A crystal with a volume per atom of 33.49 Å³, to within 0.70 Å³, is to be found among 14 crystals of space group C2/m. Each candidate is calculated in turn with PBE in VASP.

Below, the mean atomic mass, already known for every candidate, is listed.

```
candidate,mean atomic mass (u)
NbTe2,116.0
Mg3ZrN2,32.0
Ta3S4,95.9
TmH,85.0
BeH2,3.7
ZrAl3B3N,27.3
SiC4,15.2
Li3Cl2,18.3
TaNb2O5,55.8
Sn,118.7
NaP2,28.3
AsTe2,110.0
Pb,207.2
CaPb2F6,63.2
```

For crystals of space group C2/m, earlier results indicate that the mean atomic mass and the volume per atom mostly rise together. Candidates were therefore chosen on this basis. The calculation for the first candidate, Li3Cl2, yields 19.26 Å³. With the result too low, Sn is taken next, as its mean atomic mass of 118.7 u is higher. It gives 27.59 Å³. A straight line through the last two results puts the target at a mean atomic mass of about 189.8 u. Of the remaining candidates, Pb comes closest with 207.2 u, and it gives 33.29 Å³. The target of 33.49 Å³ is matched within the tolerance by this crystal, and the search was closed after three runs.